**Setting the biaxial strain in the (10-10) plane for a target band gap in AlN (wurtzite)**

We look for the biaxial strain in the (10-10) plane that gives AlN (wurtzite) a band gap of 5.874 eV, within 0.010 eV, using HSEsol calculations in VASP. All geometries had first been relaxed with LDA, a different method from the one used here. The available runs cover -0.8, 0, +0.8 and +1.6 % and nothing in between.

Starting from 0 %, the calculation gives 5.809 eV. To see which way the value moves after a first result that is too low, we add a run at +1.6 % and obtain 5.654 eV. A linear estimate from the last two results points to about -0.67 %. We run the nearest available setting, -0.8 %, and get 5.874 eV. With the target reached within the tolerance, no further runs are needed. In total the search took three runs.